Matching a wanted band gap among crystals that contain gallium

The question is which of 12 crystals that contain gallium has a band gap of 0.40 eV, within 0.05 eV. The band gap is calculated with PBEsol in GPAW 26.7.0, for one candidate at a time. Before these calculations, the structures were relaxed with PBE. For each candidate, the known mean atomic mass is listed below.

```
candidate      structure  mean atomic mass (u)
TaNbGa6             Cmme                 86.52
GaBSbAs             P3m1                 69.30
Sc2GaN3            P-3m1                 33.61
AlGa3Cu4O8         P-3m1                 38.65
GaInN2            P4/nmm                 53.14
AlGa4P5             Imm2                 46.07
AlGa6InN8             Pm                 42.01
GaInSb2             Ima2                107.02
Mn3ZnGa2Co2N2       Fmmm                 51.55
AlGa2InS6             Cm                 47.36
Ga2CoO4           spinel                 37.48
Ga4SbP3            P-43m                 61.70
```

Among crystals that contain gallium, the mean atomic mass and the band gap mostly move in opposite directions. So a higher mean atomic mass points to a smaller band gap. This guides the next choice. The first calculation is for GaBSbAs. Its band gap is 0.00 eV. This lies below the target. A crystal with a lower mean atomic mass is tried next: GaInN2, at 53.14 u. The result is 0.39 eV. The value is close enough to 0.40 eV. This crystal is therefore the answer.